Searching crystals that contain germanium for a target minimum direct gap

Which of 11 crystals that contain germanium has a minimum direct gap of 0.334 eV, within 0.040 eV? We calculate the minimum direct gap for one candidate at a time, with r2SCAN in the unnamed code. Before these calculations we relax all structures with rVV10.

Each candidate comes with a known mean atomic mass, listed below.

```
candidate   structure  mean atomic mass (u)
GeSnSb4Se8       C2/m                 93.58
Ga2Ge2O5        P-3m1                 40.52
Sc2Ge2Te5       P-3m1                 97.02
GeSnS2         Pmc2_1                 63.86
GeTe        rock salt                100.11
Ge3SnSe2S2         Pm                 69.83
Sc3GeSbS7        P3m1                 46.14
Ge4PbTe4S         R3m                104.02
GeSnSb4Te8       C2/m                121.37
GeSnSb4S8        C2/m                 66.78
GeSnS2         Pmn2_1                 63.86
```

Earlier data on crystals that contain germanium show a trend. Those with a higher mean atomic mass mostly have a smaller minimum direct gap. We let this trend guide the search. Candidate one is Ge4PbTe4S. The calculation gives 1.019 eV. Too high. GeSnSb4Te8 has a higher mean atomic mass, 121.37 u. Its result is 0.313 eV. This crystal meets the target. No further calculation is needed.